SrCaTa2O6 (Imm2): vary biaxial strain in the (001) plane until the volume per atom is 12.286 Å³ (tolerance 0.030 Å³). Calculated with PBEsol using VASP. Runs are available only at -3.6, -2.4, -1.2 and 0 %.

First run at -3.6 % gives 12.098 Å³. -1.2 % was chosen next because stretching a crystal usually gives it more volume and the value so far is too low. It gives 12.453 Å³. From a linear fit to the last two runs, target near -2.3 %. Closest setting -2.4 % gives 12.280 Å³. Result 12.280 Å³ at -2.4 %, within tolerance. Search ends.

Table of runs, in the sequence in which they were carried out:

```
strain (%),volume per atom (Å³)
-3.6,12.098
-1.2,12.453
-2.4,12.280
```